The question is at which biaxial strain in the (001) plane the in-plane stress of AlGa5P6 (Cm) reaches -2.0 GPa, within 0.4 GPa. Calculations with PBEsol in VASP are used to answer it. The accessible settings are limited to -2, -1, +1 and +2 %.

Starting at +1 %, the calculation returns 1.9 GPa. Because more stretching needs more tensile stress, the search can respond to a value that is too high in a definite way. It continues with -1 %. That run gives -2.0 GPa. The target of -2.0 GPa is thus met within the tolerance. The search ends after two runs.